At which biaxial strain in the (11-20) plane does the density of Al7Pt3WMo (P312) reach 9.669 g/cm³, within 0.020 g/cm³? Calculations with PBE in VASP are used to answer this. Calculations are available at -4.5, -3, -1.5 and 0 % and at no other settings.

We begin at 0 %, where the calculation yields 9.535 g/cm³.

With the current result too low, the next step follows from the fact that stretching a crystal usually lowers its density. That step is -1.5 %, and its value is 9.669 g/cm³.

The target of 9.669 g/cm³ is thereby met within the tolerance, after two runs in all.